The goal is the share of Cu replaced by Cd at which Al2Cu (I4/mcm) has a lattice parameter c of 4.80 Å, to within 0.01 Å. Each run uses HSE06 in the unnamed code. The available settings are 0, 6.25, 12.5 and 25 %. No others can be computed.

We start at 12.5 % and get 4.96 Å.

The result lies above the target. Which way to move is not yet clear, so a second run follows at 25 %. It gives 5.00 Å.

That step made the result worse. Going the other way, to 6.25 %, gives 4.84 Å.

By a linear estimate, the target lies at about 1.6 %. The closest available setting is 0 %, and it gives 4.81 Å.

This is within the tolerance. The search ends.